# Screening films with (001) faces for a wanted electron affinity

This search goes through 13 films with (001) faces to find one with an electron affinity of 1.74 eV, within 0.10 eV. The electron affinity is calculated for one candidate at a time, using LDA in GPAW. We relaxed the structures with r2SCAN first and then ran the calculations on them. The table below lists the band gap for each candidate, as found in earlier calculations.

```
candidate     crystal structure    film  band gap (eV)
TiO2(001)                  Pbcn   9.8 Å           2.46
MgC2(001)                I4/mmm  16.9 Å           1.87
CsClO4(001)               F-43m   4.0 Å           5.54
Cs2Se(001)                 Pnma  10.7 Å           1.51
HfO2(001)              P4_2/mnm   9.6 Å           3.87
SnO2(001)                 Fd-3m   6.7 Å           1.16
Al4GeO8(001)               C2/m   7.6 Å           1.86
Li2SO4(001)              P2_1/c   7.9 Å           5.78
GaAs(001)                  Pa-3  10.6 Å           0.60
SiO2(001)                rutile  12.1 Å           2.60
Pb2TeSe(001)               C2/m  21.8 Å           0.50
CdSb(001)                  Pbca   8.5 Å           0.75
MgS(001)              rock salt  12.9 Å           2.52
```

In earlier results for films with (001) faces, the crystals with a smaller electron affinity were mostly the ones with a larger band gap, so we use the band gap to guide the search. First up is TiO2(001), with an electron affinity of 4.82 eV. That is too high, so we pick a crystal with a larger band gap next: Li2SO4(001), whose band gap is 5.78 eV. It gives 1.43 eV. From the last two results, a straight line suggests a band gap of about 5.48 eV. Among the remaining crystals, CsClO4(001) with 5.54 eV is closest. It gives 1.56 eV. The result is below the target, so we move to a smaller band gap and try HfO2(001), at 3.87 eV. It gives 2.42 eV. The search ends here. From the numbers so far and the rule guiding the search, the crystal we want needs a band gap somewhere between 3.87 eV and 5.54 eV. None of the candidates still untested falls in that range, so we are stopping. The best we saw was CsClO4(001), with 1.56 eV.